Finding the pressure that gives Hf2TiMoSi4 (Pmmm) the wanted lattice parameter b

The goal is a lattice parameter b of 4.4159 Å for Hf2TiMoSi4 (Pmmm), within 0.0090 Å. We change the pressure and calculate the lattice parameter b with PET-OMAD-S, using UPET. The available settings are 0, 3, 6 and 9 GPa. No other values can be used.

First we calculate at 0 GPa. This gives 4.5877 Å. With 3 GPa we get 4.5197 Å. We chose this setting because the last value was too high and pressure usually shortens the lattice parameters. That was the right direction, but we are not there yet. Next we run at 6 GPa. It gives 4.4632 Å. A straight line through the last two runs reaches the target at about 8.5 GPa. The nearest available setting is 9 GPa. It gives 4.4166 Å. This is within the tolerance, so the search ends.